# Strain along [110] under uniaxial stress needed for a chosen mean nearest-neighbour distance in Ni3Pt3Sn2 (P-4m2)

For Ni3Pt3Sn2 (P-4m2), we look for the strain along [110] under uniaxial stress that brings the mean nearest-neighbour distance to 2.699 Å, to within 0.002 Å, using PET-MAD-S 1.6 calculations in UPET. Runs can be done only at -2.4, -1.6, -0.8 and 0 %, and at no other settings.

The search opens with a run at 0 %. The result is 2.705 Å.
The current value is too high. It is known that stretching a crystal usually moves its atoms apart, so -1.6 % is the sensible next setting. It gives 2.687 Å.
A linear estimate from the last two runs points to about -0.53 %. The closest setting we can use is -0.8 %, and it gives 2.699 Å.
Close enough to 2.699 Å, so no further runs are needed.

Here are all the runs from above, in the order they were carried out.

| strain (%) | mean nearest-neighbour distance (Å) |
|---|---|
| 0 | 2.705 |
| -1.6 | 2.687 |
| -0.8 | 2.699 |